At what pressure does Ga2In3As2P3 (R3m) reach a volume per atom of 24.812 Å³, within 0.070 Å³? I worked it out with PBE calculations in CP2K 2026.2. I can only run the calculations at 0, 1, 2, 3 and 4 GPa, so the answer has to come from one of those settings.

At 0 GPa the first calculation gives 25.650 Å³.

At this point the value is too high. Since pressure lowers the volume per atom, I moved to 2 GPa, which gave 24.849 Å³.

Since this is within the tolerance, I ended the search here.